The question addressed is at which biaxial strain in the (001) plane the mean nearest-neighbour distance of CdTe (zinc blende) reaches 2.8107 Å, within 0.0020 Å. This is answered by Stillinger-Weber calculations in LAMMPS. Runs are possible at -1.5, -0.75, 0, +0.75 and +1.5 % and at no other settings.

A first run was made at 0 %, giving 2.8173 Å.
The result so far is too high. Given that stretching a crystal usually moves its atoms apart, the appropriate next setting is −1.5 %, and the value obtained with it is 2.8020 Å.
A linear estimate from the last two runs places the target near −0.65 %. The closest available setting is −0.75 %, where 2.8096 Å was obtained.
The value is accepted, since it falls within the tolerance of the target. The search ends after three runs.